We looked for the pressure that brings the volume per atom of NaPTeSe (P3m1) to 31.6 Å³ (tolerance 0.2 Å³), calculating with PBE+D3 in SIESTA. Calculations can only be run at the following settings: 0, 1.5, 3 and 4.5 GPa.

The run at 3 GPa comes out at 29.0 Å³. The value so far is too low. Since pressure lowers the volume per atom, the next run uses 1.5 GPa, which gives 30.2 Å³.

Linearly, the target should lie near −0.3 GPa. The closest setting available is 0 GPa, and it gives 31.7 Å³. That falls within the tolerance, which ends the search after three runs.